**Searching films that contain aluminium for a chosen minimum direct gap**

Among 12 films that contain aluminium, one with a minimum direct gap of 1.605 eV, within 0.100 eV, is wanted. The calculations are done with PBE in VASP, candidate by candidate. We start from the mean nearest-neighbour distance of each candidate, which earlier calculations have already provided:

\begin{tabular}{lrrr}
\hline
candidate & crystal structure & film & mean nearest-neighbour distance (Å) \\
\hline
AlInS3(10-10) & R-3 & 5.5 Å & 2.2731 \\
Al4C3(10-11) & R-3m & 8.7 Å & 1.9570 \\
NbAlO4(001) & C2/m & 18.7 Å & 1.8743 \\
LaAlO3(11-20) & R-3c & 8.1 Å & 1.9752 \\
Al2SbAs(100) & P-4m2 & 10.6 Å & 2.5517 \\
RbAlO2(010) & Pna2\_1 & 8.0 Å & 2.0058 \\
Al3SbAsP(010) & Imm2 & 8.2 Å & 2.4536 \\
Al3GaO6(100) & – & 12 Å, Ga at the surface & 1.8097 \\
Al2GaAs3(100) & I-4m2 & 6.0 Å & 2.4704 \\
AlSb(110) & zinc blende & 11.0 Å & 2.6831 \\
AlGa4P5(010) & Imm2 & 9.7 Å & 2.3630 \\
Al2Ga2PN3(110) & Fmm2 & 9.5 Å & 1.9349 \\
\hline
\end{tabular}

Among films that contain aluminium, earlier results suggest that the minimum direct gap is mostly smaller when the mean nearest-neighbour distance is larger. The search makes use of this trend. The first candidate is Al3SbAsP(010), with a minimum direct gap of 1.109 eV. Since the result is below the target, we look for a smaller mean nearest-neighbour distance. AlGa4P5(010), at 2.3630 Å, gives 1.567 eV. This crystal is the one we were looking for, so the search ends after two runs.